In this example, the question is at which pressure the mean nearest-neighbour distance of MgZnSe2 (R3m) reaches 2.432 Å, within 0.003 Å. To answer it, we run calculations with r2SCAN in VASP. In this tutorial, the only settings we can run are 0, 1.5, 3, 4.5 and 6 GPa.

To begin, a run at 1.5 GPa yields 2.465 Å.
So far the value is too high. Since pressure usually brings the atoms closer together, the next setting should lie on the side this points to, so we try 4.5 GPa. It gives 2.430 Å.
Since this lies within the tolerance, no further runs are needed.